**Biaxial strain in the (001) plane needed for a given in-plane stress in CsCuCl3 (C222_1)**

For CsCuCl3 (C222_1), the biaxial strain in the (001) plane is sought at which the in-plane stress comes to 0.168 GPa (within 0.040 GPa). The runs use PBEsol in VASP 6.6.1. Only the settings -1, -0.5, +0.5 and +1 % are available for runs.

At +1 % the first run gives 0.329 GPa.

So far the value is too high, and more stretching needs more tensile stress. Hence the next run uses −0.5 %. Result: −0.190 GPa.

The last two runs give a linear estimate of about +0.53 %. At +0.5 %, the nearest available setting, the result is 0.165 GPa.

The result is close enough to 0.168 GPa, and the search is complete after three runs.